Finding the pressure that gives TaNb3Bi4 (Pmm2) a wanted lattice parameter b

At which pressure does the lattice parameter b of TaNb3Bi4 (Pmm2) reach 3.805 Å, within 0.002 Å? This is answered with MS2 calculations in VASP 6.6.1. Possible runs are restricted to the settings 0, 1.5, 3 and 6 GPa.

At 0 GPa the result is 3.817 Å.

Current value: too high. Because pressure usually shortens the lattice parameters, the search moves toward 1.5 GPa. Result: 3.806 Å. This is within the tolerance, so the search stops here.